Among 14 crystals that contain germanium, we seek one whose mean nearest-neighbour distance is 2.20 Å, to within 0.03 Å. Runs in VASP with optB88-vdW give the mean nearest-neighbour distance candidate by candidate. The following list shows the mean atomic mass, known for all candidates.

| candidate | mean atomic mass (u) |
|---|---|
| GeSnSe4 (P2/m) | 84.5 |
| Pt2Ge (P-62m) | 154.3 |
| Ge7Sn3Pb2 (Cm) | 106.6 |
| GeSe2 (Ibam) | 76.9 |
| GePbC2 (P-4m2) | 76.0 |
| Ni2Ge (P-62m) | 63.3 |
| SiGeO4 (Cmmm) | 27.5 |
| GeC (zinc blende) | 42.3 |
| GeSnSe3S (Pm) | 76.7 |
| HfW2Si3Ge3 (I4mm) | 94.3 |
| SiGeO4 (I-4) | 27.5 |
| TiGe (P6_3/mmc) | 60.2 |
| SiGe5 (Imm2) | 65.2 |
| CoGe2 (fluorite) | 68.1 |

Earlier results on crystals that contain germanium guide the selection. Where the mean atomic mass is higher, the mean nearest-neighbour distance is mostly larger as well. The search begins with HfW2Si3Ge3, whose mean nearest-neighbour distance is 2.69 Å. Since the value is too high, we choose GeC, whose mean atomic mass is lower at 42.3 u. Its result is 2.01 Å. A linear estimate points to a mean atomic mass of roughly 56.8 u. The closest remaining candidate is TiGe, with 60.2 u. It yields 2.54 Å. After three runs, no candidate remains in the expected range. Judging by the results and the rule behind the search, the wanted crystal should have a mean atomic mass between 42.3 u and 60.2 u. No untried crystal lies there. The closest result comes from GeC, with 2.01 Å.